Among 11 crystals of space group R-3m, one with an elastic constant C12 of 110.4 GPa, to within 4.0 GPa, is sought. Each candidate is calculated in turn with LDA in the unnamed plane-wave code.

Below is the mean nearest-neighbour distance of each candidate, taken from earlier calculations.

| candidate | mean nearest-neighbour distance (Å) |
|---|---|
| Y2ScAlN4 | 2.238 |
| YTaC2 | 2.278 |
| Au2BrCl | 2.717 |
| Cu2BrCl | 2.507 |
| Li2BrCl | 2.549 |
| Y2ScInN4 | 2.318 |
| Cu4Pt | 2.490 |
| Sn2SeS3 | 2.580 |
| Ag2BrCl | 2.715 |
| LaCo2Ge | 2.447 |
| Sc4C3 | 2.159 |

Among crystals of space group R-3m, a larger mean nearest-neighbour distance has mostly gone with a lower elastic constant C12 in earlier results. The search uses this to pick the next candidate. For Li2BrCl, the first candidate, the elastic constant C12 comes out as 21.1 GPa. Too low, so the search moves to a smaller mean nearest-neighbour distance. Sc4C3, with 2.159 Å, gives 112.6 GPa. This crystal satisfies the target, and no further candidates are needed.